### Setting the volume per atom of Al2O3 (C2/m) by strain along [001] under uniaxial stress

Calculations with PBEsol in VASP 6.6.1 were run to find the strain along [001] under uniaxial stress that brings the volume per atom of Al2O3 (C2/m) to 9.465 Å³, within 0.007 Å³. Runs are restricted to -2, -1, 0, +1 and +2 %, and no intermediate settings can be computed.

With the first setting, 0 %, the value is 9.431 Å³.

So far the value is too low. Since stretching a crystal usually gives it more volume, the next setting lies on the side that corrects this, and +1 % gives 9.461 Å³. The target of 9.465 Å³ is met within the tolerance, and no further runs are needed.